This page tracks a search: what biaxial strain in the (001) plane brings the band gap of Ge4Se3S (Pm) to 0.93 eV, to within 0.03 eV? The calculations use HSE06@PBE in GPAW 26.7.0. All structures come from a prior relaxation with rev-vdW-DF2. The workflow accepts only -2.4, -1.6, -0.8 and 0 % as settings, so the answer has to come from this list.

We start at 0 % and get 1.32 eV.

Our first run sits at an extreme setting, and its value comes out too high. Only settings on one side remain, so we try -1.6 % next, which gives 0.95 eV. That is within the tolerance, so no further runs are needed.